Using LDA in SIESTA, we calculate the Debye temperature of 8 crystals of space group Fm-3m one by one until a value of 460 K, within 20 K, is found.

Values of volume per atom for all candidates, known from earlier calculations, are collected in the table below.

```
candidate  volume per atom (Å³)
Sr2SiGeO6                10.208
Ba2NaBrO6                13.151
Ba2LiBrO6                12.510
Sr2VAlO6                 10.601
Li3In                    16.838
Ba2BiAsO6                14.223
Nb3Ag                    17.088
K2InAgCl6                25.688
```

The choice of candidates follows a trend from earlier results for crystals of space group Fm-3m: a larger volume per atom mostly comes with a lower Debye temperature.

1. Sr2VAlO6 is calculated first and gives a Debye temperature of 736 K.
2. The value is too high. We therefore turn to Nb3Ag, whose volume per atom is larger at 17.088 Å³, and obtain 268 K.
3. Drawing a straight line through the last two points gives a volume per atom of about 14.427 Å³ for the target. Ba2BiAsO6, with 14.223 Å³, is the nearest of those left and gives 422 K.
4. A straight line through the last two results puts the target at a volume per atom of about 13.516 Å³. Of the remaining candidates, Ba2NaBrO6 comes nearest (13.151 Å³), and it gives 462 K.

This crystal is therefore the one sought, found after four runs.